# Locating a crystal with a specified effective hole mass among crystals of space group Cm

The aim is to find, among 14 crystals of space group Cm, one with an effective hole mass of 0.246 mₑ within 0.060 mₑ. Candidates are calculated one by one using PBEsol in VASP. Before these calculations, all structures had been relaxed with PBE. The minimum direct gap of each candidate is known from earlier calculations and is listed below.

```
candidate	minimum direct gap (eV)
Sc3Zn2GaO8	2.55
Al4SbAsP2	0.84
AlGa4InN6	1.49
YAlGa4N6	2.06
Zn2GaIn3O8	0.71
Li4SiGeS6	2.39
NaZr2HO5	3.20
Sc3AlGa2N6	2.37
Si2SnC3	1.24
ZrTi5N4O6	1.64
Si11Ge	0.93
Tl3AsSe2S	0.87
ZnCdSn2O4	1.16
Al2Ga3InN6	1.61
```

In earlier results for crystals of space group Cm, crystals whose minimum direct gap is larger mostly have an effective hole mass that is larger as well. This trend steers the search.

The calculation for AlGa4InN6, the first candidate, yields an effective hole mass of 0.420 mₑ. The result lies above the target. We therefore move to a smaller minimum direct gap and try Si2SnC3 (1.24 eV), which gives 0.440 mₑ. The rule of thumb fails for Si2SnC3, whose result lies further from the target. The minimum direct gap alone does not decide the outcome, and the search carries on. Since the value is too high, Si11Ge is tried next because of its smaller minimum direct gap of 0.93 eV. Its result is 0.204 mₑ. This is the crystal the search was looking for, so it ends here.